The question addressed here is which of 13 crystals of space group P4/mmm has a Debye temperature of 513.8 K, within 10.0 K. The Debye temperature is calculated for one candidate at a time with SevenNet-l3i5 in SevenNet. Each candidate's mean atomic mass has been determined previously and is shown below.

| candidate | mean atomic mass (u) |
|---|---|
| Mn2CoPt | 91 |
| Ca2ZrTiO6 | 32 |
| Y2TiAlO6 | 35 |
| LiInO | 46 |
| ZrCrN2 | 43 |
| NbRuPb2O6 | 70 |
| LiLaRu2O6 | 44 |
| YCd4BiO4 | 81 |
| Ba2TaRuO6 | 65 |
| VAl2Ge | 44 |
| Al2CoIr | 76 |
| ZnCuO2 | 40 |
| BaSrPb2O6 | 74 |

The choice of candidates rests on earlier findings for crystals of space group P4/mmm, according to which their mean atomic masses and Debye temperatures mostly vary in opposite directions.

The first candidate is Ca2ZrTiO6, and its Debye temperature comes out at 655.8 K. This result is too high, so a crystal with a higher mean atomic mass is taken next: LiInO, whose mean atomic mass is 46 u. It gives 419.4 K. According to a straight line through the two most recent results, the target corresponds to a mean atomic mass of about 40 u. The candidate closest to this value is ZnCuO2, with 40 u, and it produces 437.7 K. The value lies below the target. The next candidate is therefore Y2TiAlO6, with a lower mean atomic mass of 35 u, and its calculation yields 571.0 K. Taken together with the guiding rule, the results place the mean atomic mass of the desired crystal between 35 u and 40 u, in keeping with the target of 513.8 K. No candidate yet to be examined has a mean atomic mass in this range, and the search therefore concluded without a result. Of the crystals computed, Y2TiAlO6 came closest, with 571.0 K.